Target: a volume per atom of 20.607 Å³ for LaCdCuAu (F-43m), within 0.080 Å³, reached by adjusting the pressure. Method: PBEsol, in GPAW. Within this protocol, a run can be made at each of 0, 2, 4, 6 and 8 GPa, and at no setting outside this list.

We begin at 0 GPa, which yields 21.055 Å³. The present result is too high, and pressure lowers the volume per atom. This points to 2 GPa as the next setting. There the value comes out at 20.587 Å³.

With this the target of 20.607 Å³ is met within the tolerance, and the search is complete. Interpolation between the calculated points suggests that 20.607 Å³ is met exactly at about 1.91 GPa.